Which of 9 crystals that contain ruthenium has a mean nearest-neighbour distance of 1.9724 Å within 0.0200 Å? To answer this, the mean nearest-neighbour distance was calculated candidate by candidate using revPBE in SIESTA. The mean atomic mass of each candidate, known beforehand, is listed below.

| candidate | structure | mean atomic mass (u) |
|---|---|---|
| RuSi | CsCl type | 64.6 |
| AlCu2Ru | F-43m | 63.8 |
| Ni3Pd2RuSi3 | Amm2 | 63.8 |
| TiRuO3 | R3c | 39.4 |
| ScZn2Ru | Heusler | 69.2 |
| Al2Ru | P-3m1 | 51.7 |
| NbRu3O8 | Cmmm | 43.7 |
| PdPt2RuSi4 | Pm | 88.7 |
| RuMoN2 | P-3m1 | 56.3 |

For crystals that contain ruthenium, earlier results indicate that the mean nearest-neighbour distance tends to be larger when the mean atomic mass is higher. This was used to select the next candidate.

1. The search starts with Ni3Pd2RuSi3, which gives 2.3628 Å.
2. Too high. Moving to a lower mean atomic mass, the next candidate is NbRu3O8 (43.7 u), which yields 1.9832 Å.

This crystal meets the criterion, and the search stops here.